## Screening of crystals that contain antimony for a target elastic constant C12

Calculations with SevenNet-l3i5 in SevenNet 0.13.0 are made, candidate by candidate, to find which of 9 crystals that contain antimony reaches an elastic constant C12 of 15.6 GPa within 2.0 GPa.

Listed below is the volume per atom of every candidate, as known from earlier calculations.

```
candidate       structure  volume per atom (Å³)
Al2BSb2As            P3m1                 24.03
YSb             rock salt                 29.99
TaNb3Zn2Ge4Sb2       I4mm                 18.48
GdSb            rock salt                 30.82
GaHgSbS               R3m                 28.59
AlGa2Sb3             P3m1                 29.78
Y4SbAsS3            P-6m2                 26.72
Al8SbAs3P4            R3m                 22.82
Al5Sb4As              R3m                 29.00
```

For crystals that contain antimony, earlier results indicate that the elastic constant C12 is mostly lower where the volume per atom is larger. Candidates are chosen accordingly.

Calculation of the first candidate, YSb, yields 19.2 GPa.

With the result too high, GdSb is calculated next, as its volume per atom of 30.82 Å³ is larger. The value obtained is 15.7 GPa.

The target of 15.6 GPa is met, so this is the crystal that was looked for.